At what strain along [100] under uniaxial stress does the mean nearest-neighbour distance of SiSn (Imm2) come to 2.5954 Å, within 0.0010 Å? To find out, we ran PET-OMat-S calculations in UPET at several settings. Only the settings -2, -1, 0, +1 and +2 % are available for runs, so the search is limited to these.

Starting from 0 %, the result is 2.5916 Å. Our current value is too low. Physics points the way here: stretching a crystal usually moves its atoms apart. Following that, we moved to +1 % and obtained 2.5958 Å. This lies within the tolerance of the target, so the search ends here, after two runs. Interpolated between the runs, the setting for exactly 2.5954 Å comes out at about +0.90 %.